Selecting among crystals of two elements by maximum zone-centre phonon frequency without LO shift

The aim is to find, among 13 crystals of two elements, one whose maximum zone-centre phonon frequency without LO shift equals 135.47 cm⁻¹ within 20.00 cm⁻¹. Candidates are calculated one at a time with PET-OMAD-S, using UPET 0.3.1.

Earlier calculations provide the mean nearest-neighbour distance of each candidate, listed as follows.

```json
[
  {"candidate": "LiO (P6_3/mmc)", "mean nearest-neighbour distance (Å)": 1.7836},
  {"candidate": "PtRu3 (P-6m2)", "mean nearest-neighbour distance (Å)": 2.6245},
  {"candidate": "Al3Cu4 (C2/m)", "mean nearest-neighbour distance (Å)": 2.5329},
  {"candidate": "Bi4Sb (I4/mmm)", "mean nearest-neighbour distance (Å)": 3.3230},
  {"candidate": "WGe2 (I4/mmm)", "mean nearest-neighbour distance (Å)": 2.6750},
  {"candidate": "Li13Ge5 (P-3m1)", "mean nearest-neighbour distance (Å)": 2.5849},
  {"candidate": "Ni3N4 (Fd-3m)", "mean nearest-neighbour distance (Å)": 1.8412},
  {"candidate": "Hf2Hg (I4/mmm)", "mean nearest-neighbour distance (Å)": 3.0310},
  {"candidate": "TaCu (CsCl type)", "mean nearest-neighbour distance (Å)": 2.6677},
  {"candidate": "OsSe2 (Pa-3)", "mean nearest-neighbour distance (Å)": 2.4646},
  {"candidate": "LaSc2 (cubic Laves)", "mean nearest-neighbour distance (Å)": 3.3241},
  {"candidate": "SiGe5 (I-4m2)", "mean nearest-neighbour distance (Å)": 2.4281},
  {"candidate": "MoP (WC type)", "mean nearest-neighbour distance (Å)": 2.4386}
]
```

Earlier results for crystals of two elements show that those with a larger mean nearest-neighbour distance mostly have a lower maximum zone-centre phonon frequency without LO shift. This guides the choice of candidates.

1. OsSe2 is calculated first and gives a maximum zone-centre phonon frequency without LO shift of 265.71 cm⁻¹.
2. Since the result exceeds the target, the next candidate has a larger mean nearest-neighbour distance. This is WGe2 (2.6750 Å), which gives 259.21 cm⁻¹.
3. Being above the target, the result calls for a larger mean nearest-neighbour distance. The next candidate, Hf2Hg at 3.0310 Å, gives 150.37 cm⁻¹.

This crystal is therefore the one sought, found after three runs.